## Crystals of the Cu3Au type that contain silicon screened for lattice parameter a

The question is which of 9 crystals of the Cu3Au type that contain silicon has a lattice parameter a of 3.9896 Å, within 0.0300 Å. I calculated the lattice parameter a for one candidate at a time, with PBE in VASP.

The candidates and their known mean atomic mass:

| candidate | mean atomic mass (u) |
|---|---|
| GaSi3 | 38 |
| Si3Sb | 52 |
| SiC3 | 16 |
| Mo3Si | 79 |
| Si3As | 40 |
| Si3P | 29 |
| Si3B | 24 |
| Ni3Si | 51 |
| Ba3Si | 110 |

The choice was guided by earlier results for crystals of the Cu3Au type that contain silicon. In those, a higher mean atomic mass mostly came with a larger lattice parameter a. SiC3 came first. Its lattice parameter a is 3.2137 Å. Too low, so I picked Si3Sb, whose mean atomic mass is higher at 52 u. Its result is 4.2199 Å. A straight line through the last two points suggests a mean atomic mass of about 44 u. So I took Si3As, at 40 u, the closest remaining match. That gives 4.0197 Å. The linear estimate from the last two results points to a mean atomic mass near 38 u. The closest remaining candidate is GaSi3, with 38 u. Its result is 3.9746 Å. That settles it, after four runs in total.